## Which biaxial strain in the (0001) plane gives the wanted band gap for In2O3 (R-3c)

The band gap of In2O3 (R-3c) should come to 0.75 eV, within 0.02 eV. The question is which biaxial strain in the (0001) plane achieves this. Runs with WC in FLEUR MaX-R8.1 are used to find out. The geometries were not relaxed in these runs. They had been relaxed with PBE before. The search is limited to -1, 0, +1 and +2 %. Runs cannot be made at any other setting.

The opening run uses +2 %. It yields 0.62 eV. Run one sat at the edge of the available settings. It came out too low. The remaining candidates all lie on one side. Next is +1 %. Its value is 0.74 eV. The target is met. The search ends here, after two runs.